The target is a density of 3.07 g/cm³, within 0.20 g/cm³, among 12 crystals of two elements. We evaluate the candidates singly with rPW86PBE in ABACUS 3.10.1.

For every candidate, we know the mean atomic mass in advance, as the table shows.

```
candidate	mean atomic mass (u)
KCl (rock salt)	37
ZnSe (zinc blende)	72
CdTe (zinc blende)	120
SiC (zinc blende)	20
CsBr (CsCl type)	106
PbTe (rock salt)	167
NaCl (rock salt)	29
InP (zinc blende)	73
CaF2 (fluorite)	26
ZnS (zinc blende)	49
Ag2S (antifluorite)	83
SnSe2 (CdI2 type)	92
```

Earlier results for crystals of two elements show that those with a higher mean atomic mass mostly have a higher density. This guides the choice of candidates.

Our first calculation, on ZnSe, returns 4.91 g/cm³.

Since the value lies above the target, we choose a lower mean atomic mass and calculate SiC (20 u), which gives 3.09 g/cm³.

It is the crystal the search is after, so no further candidate is checked.